## Finding a set minimum direct gap among crystals of space group R3m

This search covers 11 crystals of space group R3m. The target minimum direct gap is 0.5 eV, within 0.1 eV. Candidates are calculated one after the other with PBEsol in Quantum ESPRESSO 7.5.

Known values of volume per atom from earlier calculations are given in the table for each candidate.

```json
[
  {"candidate": "NaCNO", "volume per atom (Å³)": 14.28},
  {"candidate": "GePb4Te4Se", "volume per atom (Å³)": 30.75},
  {"candidate": "ZnGaAsS", "volume per atom (Å³)": 21.02},
  {"candidate": "NaSbSeO", "volume per atom (Å³)": 19.10},
  {"candidate": "MgGaInO4", "volume per atom (Å³)": 11.65},
  {"candidate": "BeHgS2", "volume per atom (Å³)": 19.21},
  {"candidate": "ZnPbSe2", "volume per atom (Å³)": 29.02},
  {"candidate": "SnPbSeS", "volume per atom (Å³)": 25.91},
  {"candidate": "Al7Sb3As4", "volume per atom (Å³)": 25.47},
  {"candidate": "TaCu3Se3S", "volume per atom (Å³)": 21.26},
  {"candidate": "YAl2InN4", "volume per atom (Å³)": 10.88}
]
```

Among crystals of space group R3m, a larger volume per atom mostly goes with a smaller minimum direct gap, according to earlier results. We use this to choose the next candidate.

The search starts with TaCu3Se3S. Result: 2.0 eV. Too high. So the next candidate has a larger volume per atom. This is GePb4Te4Se, at 30.75 Å³. Result: 0.5 eV. The result is within the tolerance. This crystal is the answer. The search took two runs.